Question: at which shear strain between [11-20] and [1-100] does the mean nearest-neighbour distance of Ti2SnC (P6_3/mmc) reach 2.3402 Å, within 0.0006 Å? The answer is obtained from r2SCAN calculations in VASP. Calculations are available only at 0, +0.75, +1.5 and +2.25 %.

The first run, at 0 %, gives 2.3443 Å.

The value from the first run, taken at the outermost setting, was too high. This left one side of the range open, and +1.5 % was tried next, with the result 2.3368 Å.

A straight line through the last two results puts the target near +0.82 %. At +0.75 %, the nearest setting available, the value is 2.3405 Å.

This meets the target within the tolerance. No further runs were made.